**Finding the pressure at which H3C5 (P2_1/c) reaches a target volume per atom**

The question addressed here is the pressure needed for the volume per atom of H3C5 (P2_1/c) to reach 7.81 Å³ within 0.08 Å³. It is answered by r2SCAN+D3(BJ) calculations run in the unnamed code. Calculations are available only at 0, 2, 4 and 6 GPa.

The initial run is made at 0 GPa and gives 9.05 Å³. So far the value is too high. It is known that pressure lowers the volume per atom. The next run accordingly used 2 GPa and obtained 8.22 Å³. Moving further in the same direction, to 6 GPa, gives 7.46 Å³. A straight line through the last two runs reaches the target at about 4.2 GPa. The nearest available setting is 4 GPa, which gives 7.76 Å³. This satisfies the tolerance around the target 7.81 Å³, and the search concludes after four runs.